This section describes a search for the uniaxial strain along z that brings the volume per atom of TiSi2 (Fddd) to 14.10 Å³, within a tolerance of 0.01 Å³. All runs used r2SCAN in the unnamed plane-wave code. The setting can take only the values -0.66, 0, +0.8 and +1.07 %, and no other values were available for the calculations.

Starting at 0 %, we obtain 13.97 Å³. At this point the value is too low. It is known that stretching a crystal usually gives it more volume. Following this, we chose +0.8 %, which gives 14.09 Å³. That result lies within the tolerance, so the search stops after two runs.